Which of 9 crystals that contain selenium has a band gap of 1.583 eV, within 0.200 eV? Runs with HSE06 in VASP test one candidate at a time. The structures used here come from a relaxation with r2SCAN. That step came first.

The table gives the known mean atomic mass of each candidate.

| candidate | mean atomic mass (u) |
|---|---|
| PtSe2 (Pnnm) | 118 |
| Sn8Pb2Te5Se5 (Cm) | 120 |
| CdPbSeS (P4/mmm) | 108 |
| CuBSe2 (I-42d) | 58 |
| Ca2MgSe3 (P-3m1) | 57 |
| SnSe2 (Fd-3m) | 92 |
| Mg3SeS2 (Imm2) | 36 |
| Mg3SeS2 (P3m1) | 36 |
| Cu2HgSiSe4 (I-42m) | 84 |

The choice uses a trend seen before in crystals that contain selenium. Crystals of this kind with a higher mean atomic mass mostly have a smaller band gap. CdPbSeS is calculated first. The band gap is 0.000 eV. Below the target. Next candidate: Cu2HgSiSe4, with a lower mean atomic mass of 84 u. Result: 0.935 eV. A straight line through the last two results puts the target at a mean atomic mass of about 67 u. Closest among those left is CuBSe2 (58 u), which gives 2.424 eV. Status after three runs: no crystal found. The wanted mean atomic mass lies between 58 u and 84 u, according to the data and the search rule. No candidate left to try has a mean atomic mass in this window. The closest result came from Cu2HgSiSe4 (0.935 eV).